# Cs2Rb2BrCl3 (P4mm): biaxial strain in the (100) plane required for a target minimum direct gap

The question is at which biaxial strain in the (100) plane the minimum direct gap of Cs2Rb2BrCl3 (P4mm) reaches 6.12 eV, within 0.01 eV. Calculations with B3LYP in Quantum ESPRESSO answer it. The crystal structures had been relaxed beforehand with PBE. Calculations are available only at -0.8, 0, +0.8 and +1.6 %.

A first calculation at 0 % gives 6.16 eV. The value exceeds the target, and the way to go is not yet known. A run at -0.8 % gives 6.18 eV.

Drawn through the last two runs, a straight line meets the target at about +1.60 %. The next run is at +1.6 %, the nearest setting, and gives 6.06 eV. Since the target falls between the results at 0 % and +1.6 %, the next run is at +0.8 %, which gives 6.12 eV. This lies within the tolerance, and the search ends after four runs.